The search covers 10 crystals that contain tin, looking for a band gap of 3.46 eV give or take 0.20 eV. Each candidate is calculated in turn, with G0W0@PBE in VASP. The structures used here were relaxed in advance at the PBEsol level.

Each candidate's mean atomic mass is known beforehand. The values are as follows.

```
candidate      structure  mean atomic mass (u)
ZnAg2SnS4          I-42m                  66.0
Si3Ge4Sn           P-43m                  61.7
BaSrTiSnO6          Pmm2                  48.8
GeSnO4            P2_1/c                  42.6
HfSn3O8             C2/m                  55.2
Si2GeSnO8           P2/m                  31.3
YMgGaSnN4             Pm                  44.7
TiSi2SnO8             P3                  29.2
HfPdSn      half-Heusler                 134.5
ZrHfPd2Sn2         P-4m2                 120.0
```

For crystals that contain tin, earlier results link a higher mean atomic mass with a smaller band gap in most cases. That trend steers the choice of candidate. Starting with Si2GeSnO8, the result is 4.70 eV. Since the value is too high, HfSn3O8 is chosen for its higher mean atomic mass of 55.2 u. Its result is 3.51 eV. That result meets the target of 3.46 eV, and the search stops after two runs.